# Dependence of the volume per atom of Nb (bcc) on share of Nb replaced by Ta

The search described here concerns the share of Nb replaced by Ta at which the volume per atom of Nb (bcc) attains 17.46 Å³, allowing a deviation of 0.01 Å³. It relies on calculations with PBEsol, run in GPAW 26.7.0. For this purpose, computations are limited to the values 0, 25, 50, 75 and 100 %.

At 50 %, the first run produces a value of 17.58 Å³. The value exceeds the target, but one run gives no indication of the direction to take. A second run at 0 % gives 17.46 Å³. The target is thereby reached within the tolerance, and the search closes after two runs.